### Target lattice parameter c of AlGaSbAs (P3m1) and the corresponding pressure

For AlGaSbAs (P3m1), the pressure that brings the lattice parameter c to 6.832 Å within 0.003 Å was sought through calculations with PBEsol in GPAW 26.7.0. Only the values 0, 0.5, 1 and 1.5 GPa can be sampled in the calculations.

The search was begun at 0 GPa, where 6.865 Å was obtained.

Because pressure usually shortens the lattice parameters, a value that is too high indicates on which side the next setting should lie. Accordingly, 0.5 GPa was tried, with a result of 6.848 Å.

A linear estimate from the last two runs places the target near 0.97 GPa. The run was made at 1 GPa, the closest setting available, and gave 6.830 Å.

With this, the target was reached to within the tolerance after three runs in total.